What we set out to find was the pressure that brought the lattice parameter c of Li2CuCl3 (P-3m1) to 8.275 Å within 0.020 Å, using PBEsol calculations in GPAW. Only the settings 0, 3, 6 and 9 GPa are admissible for the calculations.

Our first try was at 0 GPa, which came out at 8.665 Å. At this point the value was too high. We knew that pressure usually shortens the lattice parameters, so we moved to 6 GPa, which gave 8.368 Å.

Going by a straight line through the two latest results, the target sat at roughly 7.9 GPa. The closest setting on offer was 9 GPa, which came out at 8.263 Å. That landed within the tolerance, which ended the search.